Which of the crystals of space group P-4m2 has the wanted elastic constant C33

The task is to find, among 13 crystals of space group P-4m2, one with an elastic constant C33 of 329.81 GPa ± 7.00 GPa. Candidates are calculated one by one with LDA in GPAW 26.7.0. The candidates and their volumes per atom from earlier calculations are listed in the table.

```json
[
  {"candidate": "SiGe2Pb", "volume per atom (Å³)": 25.2},
  {"candidate": "ZnHg3Te4", "volume per atom (Å³)": 31.5},
  {"candidate": "GaAlP2", "volume per atom (Å³)": 20.1},
  {"candidate": "GaAlAs2", "volume per atom (Å³)": 22.4},
  {"candidate": "NbSiC2", "volume per atom (Å³)": 12.0},
  {"candidate": "InAlSb2", "volume per atom (Å³)": 30.6},
  {"candidate": "Al2AsP", "volume per atom (Å³)": 21.2},
  {"candidate": "GaInAs2", "volume per atom (Å³)": 24.7},
  {"candidate": "GaBP2", "volume per atom (Å³)": 15.4},
  {"candidate": "GaInSb2", "volume per atom (Å³)": 30.3},
  {"candidate": "ZnCdTe2", "volume per atom (Å³)": 29.5},
  {"candidate": "CdZnS2", "volume per atom (Å³)": 21.0},
  {"candidate": "GaInP2", "volume per atom (Å³)": 22.2}
]
```

For crystals of space group P-4m2, earlier results link volume per atom and elastic constant C33. A larger volume per atom usually comes with a lower elastic constant C33. The next candidate is chosen on this basis. GaInAs2 goes first and gives 98.11 GPa. That is too low. The next candidate has a smaller volume per atom. It is NbSiC2, at 12.0 Å³, and it gives 327.46 GPa. This crystal meets the target of 329.81 GPa. The search stops here.